## Search among crystals that contain strontium for a given density of states near the Fermi level

Which of 15 crystals that contain strontium has a density of states near the Fermi level of 0.39 states/eV per atom, within 0.02 states/eV per atom? We calculate the density of states near the Fermi level for one candidate at a time with rSCAN in VASP. Structure relaxation was done with PBEsol prior to the calculations listed here.

For all candidates, the mean atomic mass is known in advance:

| candidate | structure | mean atomic mass (u) |
|---|---|---|
| Sr2FeRuO6 | P4/mmm | 42.8 |
| SrYPt4C4 | F222 | 100.5 |
| SrPd5 | P6/mmm | 103.3 |
| Sr2CdTeS6 | I4/m | 60.8 |
| SrSnSe3 | P6_3/mmc | 88.6 |
| SrRu2PbO6 | Fm-3m | 59.3 |
| Sr2CeWS6 | P4/mmm | 69.2 |
| Sr2MoO4 | I4/mmm | 47.9 |
| SrNi2Ge2 | I4/mmm | 70.1 |
| SrCu2Ge2 | I4/mmm | 72.0 |
| SrFePt | Imma | 112.8 |
| BaSrTiNbO6 | P4mm | 46.2 |
| Sr2ZrOsO6 | P4/mmm | 55.3 |
| SrSnTe3 | P6_3/mmc | 117.8 |
| Sr2HfNbO6 | P4/mmm | 54.3 |

The choice follows a trend seen in earlier results for crystals that contain strontium. When the mean atomic mass is higher, the density of states near the Fermi level is mostly higher too. Candidate 1 is SrFePt, with a result of 0.55 states/eV per atom. Above the target, so we move to a lower mean atomic mass. SrSnSe3 has 88.6 u and gives 0.35 states/eV per atom. Linear estimate: a mean atomic mass of about 93.4 u. Nearest remaining candidate: SrYPt4C4 (100.5 u). Result: 0.42 states/eV per atom. No crystal was found. The mean atomic mass of the wanted crystal is expected to lie between 88.6 u and 100.5 u, given the results and the rule that guided the search. None of the remaining candidates falls there. The nearest value came from SrYPt4C4: 0.42 states/eV per atom. The search used three runs in total.